Which strain along [0001] under uniaxial stress gives AlGaO3 (R32) a mean nearest-neighbour distance of 1.8912 Å, within 0.0004 Å? To find out, we ran PET-OMAD-S+D3(BJ) calculations in UPET at several settings. We were able to run the calculations at 0, +1.2, +2.4 and +3.6 %, and at no other settings.

We begin at +3.6 %, which yields 1.8971 Å. With the value too high, the choice of the next setting follows from the fact that stretching a crystal usually moves its atoms apart. Accordingly, +2.4 % is tried next, and it yields 1.8939 Å. From a straight line through the latest two values, the target falls at roughly +1.4 %. Running the nearest setting, +1.2 %, gives 1.8910 Å. This lies within the tolerance, which completes the search.